The goal is to find, among 9 carbon vacancies in crystals that contain nitrogen, one with a defect formation energy of 1.868 eV to within 0.030 eV. We compute the defect formation energy candidate by candidate, using PBEsol in Quantum ESPRESSO.

We can write down the maximum shift of a host atom for each candidate, since earlier calculations already give it:

<table>
<tr><th>candidate</th><th>crystal structure</th><th>defect</th><th>max. shift of a host atom (Å)</th></tr>
<tr><td>Ti3CN2</td><td>P-3m1</td><td>C vacancy, cell of 47 atoms</td><td>0.07</td></tr>
<tr><td>HfTiCN</td><td>R3m</td><td>C vacancy (next to 6 Ti), cell of 31 atoms</td><td>0.12</td></tr>
<tr><td>NbMoCN</td><td>P3m1</td><td>C vacancy, cell of 35 atoms</td><td>0.09</td></tr>
<tr><td>Ti5C2N3</td><td>C2/m</td><td>C vacancy, cell of 29 atoms</td><td>0.11</td></tr>
<tr><td>Zr3HfC3N</td><td>R3m</td><td>C vacancy (site 2 of 3), cell of 31 atoms</td><td>0.07</td></tr>
<tr><td>ZrTiCN</td><td>R3m</td><td>C vacancy, cell of 27 atoms</td><td>0.15</td></tr>
<tr><td>Ti4CN3</td><td>P-3m1</td><td>C vacancy, cell of 31 atoms</td><td>0.06</td></tr>
<tr><td>HfTi2CN2</td><td>Cm</td><td>C vacancy, −1.5% biaxial strain in the (11-20) plane, cell of 23 atoms</td><td>0.09</td></tr>
<tr><td>Nb3CN2</td><td>P-6m2</td><td>C vacancy, cell of 23 atoms</td><td>0.03</td></tr>
</table>

So for carbon vacancies in crystals that contain nitrogen, earlier results say the maximum shift of a host atom and the defect formation energy mostly move in opposite directions. A larger maximum shift of a host atom tends to mean a lower defect formation energy, and we pick on that basis.

The first candidate is the C vacancy in HfTiCN, and it gives 0.994 eV. Below the target. Next is the C vacancy in Nb3CN2, whose maximum shift of a host atom is smaller at 0.03 Å, giving 1.989 eV. The result exceeds the target, and the search turns to a larger maximum shift of a host atom. The choice is the C vacancy in Ti4CN3, at 0.06 Å, which yields 1.856 eV. So the search is over, since this crystal is the one being looked for.